Candidates for a given ionisation energy from films that contain selenium

We look for a crystal among 16 films that contain selenium whose ionisation energy is 5.425 eV, to within 0.050 eV. Each candidate is calculated in turn, using PBEsol in GPAW 26.7.0.

Earlier calculations provide one band gap per candidate. The table lists these values.

<table>
<tr><th>candidate</th><th>crystal structure</th><th>film</th><th>band gap (eV)</th></tr>
<tr><td>ZnHgSe2(100)</td><td>Pna2_1</td><td>14.3 Å</td><td>0.73</td></tr>
<tr><td>Ga2HgSe2(010)</td><td>C2/m</td><td>5.6 Å</td><td>0.71</td></tr>
<tr><td>Cd3SeS2(100)</td><td>Imm2</td><td>8.4 Å</td><td>1.55</td></tr>
<tr><td>Ge3Sn2Te3Se2(010)</td><td>Cm</td><td>6.3 Å</td><td>0.20</td></tr>
<tr><td>Cd3Se2S(010)</td><td>Imm2</td><td>6.4 Å</td><td>1.60</td></tr>
<tr><td>ZnSe(110)</td><td>–</td><td>8 Å, Se at the surface</td><td>1.90</td></tr>
<tr><td>Pb4Se3S(110)</td><td>P4/mmm</td><td>15.1 Å</td><td>0.55</td></tr>
<tr><td>ZnCdSe2(010)</td><td>Cm</td><td>10.3 Å</td><td>1.56</td></tr>
<tr><td>CdPbTeSe(11-20)</td><td>R3m</td><td>8.5 Å</td><td>0.83</td></tr>
<tr><td>LuAgSe2(001)</td><td>P2_12_12_1</td><td>20.1 Å</td><td>1.00</td></tr>
<tr><td>TlCuSe2(110)</td><td>I-42d</td><td>8.3 Å</td><td>0.20</td></tr>
<tr><td>CdPbSeS(11-20)</td><td>R3m</td><td>10.4 Å</td><td>1.51</td></tr>
<tr><td>ZnCd3Se4(010)</td><td>Cm</td><td>8.4 Å</td><td>1.64</td></tr>
<tr><td>BeCd4Te3Se2(010)</td><td>Cm</td><td>4.3 Å</td><td>2.14</td></tr>
<tr><td>Cd3Te2Se(110)</td><td>–</td><td>14 Å, Se at the surface</td><td>0.99</td></tr>
<tr><td>MgZnSe2(11-20)</td><td>R3m</td><td>6.1 Å</td><td>2.27</td></tr>
</table>

For films that contain selenium, earlier results link the band gap and the ionisation energy. Where the band gap is larger, the ionisation energy is mostly higher. This guides the selection.

We start with Cd3SeS2(100). The calculation gives 5.887 eV.

The target is lower than this result. A candidate with a smaller band gap is therefore chosen. Cd3Te2Se(110), at 0.99 eV, gives 5.357 eV.

A straight line through the last two results puts the target at a band gap of about 1.06 eV. Of the crystals left, LuAgSe2(001) comes nearest with 1.00 eV, and it gives 5.758 eV.

After three runs, the screening stops without a suitable crystal. The wanted band gap should lie between 0.99 eV and 1.00 eV, given the results and the rule that guided the search. No candidate left to try falls inside this window. The nearest value came from Cd3Te2Se(110), with 5.357 eV.